## Finding the biaxial strain in its plane at which MnBi2Te4 (single layer) reaches a set mean nearest-neighbour distance

Sought is the biaxial strain in its plane that brings the mean nearest-neighbour distance of MnBi2Te4 (single layer) to 3.0230 Å, to within 0.0020 Å, as calculated with SevenNet-0 in SevenNet. The setting must be one of 0, +1, +2 and +3 %, as no other runs are possible.

To begin, 0 % is tried, giving 3.0016 Å. The value so far is too low. Since stretching a crystal usually moves its atoms apart, the next setting is +1 %, which gives 3.0103 Å. From the last two runs, a linear estimate gives about +2.5 %. Of the settings available, +2 % is nearest: 3.0191 Å. Since the last step helped but fell short, +3 % comes next. It gives 3.0278 Å. Final answer: none of the settings works. The results for +2 % and +3 %, two neighbouring settings, bracket the target of 3.0230 Å, but both lie outside the tolerance. The best is +2 %, with 3.0191 Å. Linear interpolation reaches the target at roughly +2.4 %.